**Pressure as a handle on the mean nearest-neighbour distance of CsOs2O6 (Fd-3m)**

Here's a search for the pressure at which CsOs2O6 (Fd-3m) has a mean nearest-neighbour distance of 2.0239 Å (tolerance 0.0020 Å). All runs are r2SCAN+D3(BJ)+SOC, done in the unnamed code. Runs are limited to 0, 3, 6, 9 and 12 GPa, and no other settings are available.

At 0 GPa, the first calculation comes out at 2.0441 Å. The value so far is too high. Since pressure usually brings the atoms closer together, the next setting to try is 3 GPa, which gave 2.0331 Å.

Going by a straight line through the previous two points, the target should be near 5.5 GPa. At 6 GPa, the nearest setting on offer, the result is 2.0231 Å. Good enough, as it's inside the tolerance, and the search ends there.